### Finding the biaxial strain in the (0001) plane at which CoRh (P3m1) reaches a target density of states near the Fermi level

Which biaxial strain in the (0001) plane gives CoRh (P3m1) a density of states near the Fermi level of 1.180 states/eV per atom, within 0.009 states/eV per atom? Runs with PBE in GPAW are carried out until this is settled. The geometries entering these calculations come from an earlier relaxation with PBEsol. Calculations can be carried out only at the following settings: -2.4, -1.2, 0, +1.2 and +2.4 %.

A first calculation is made at +1.2 %. The result is 1.308 states/eV per atom.
The value is above the target, and one run alone does not indicate the direction of change. A second run at 0 % gives 1.257 states/eV per atom.
The direction is correct, yet the step was too small. We proceed to -2.4 % and obtain 1.185 states/eV per atom.
The result falls within the tolerance, and the search stops after three runs.